## SiGe (P3m1): finding the biaxial strain in the (0001) plane that gives the wanted mean nearest-neighbour distance

Our target is a mean nearest-neighbour distance of 2.432 Å for SiGe (P3m1), within 0.001 Å. We vary the biaxial strain in the (0001) plane and calculate each setting with PBEsol in CP2K. At present the workflow accepts just the settings 0, +1.5, +3 and +4.5 %.

Our first run uses 0 % and returns 2.422 Å. The result so far is too low. Since stretching a crystal usually moves its atoms apart, the search moves to +3 %, which gives 2.436 Å. Drawing a straight line through the last two results, we expect the target at about +2.1 %. The closest setting we can use is +1.5 %, which gives 2.432 Å. This is within the tolerance, so the search ends.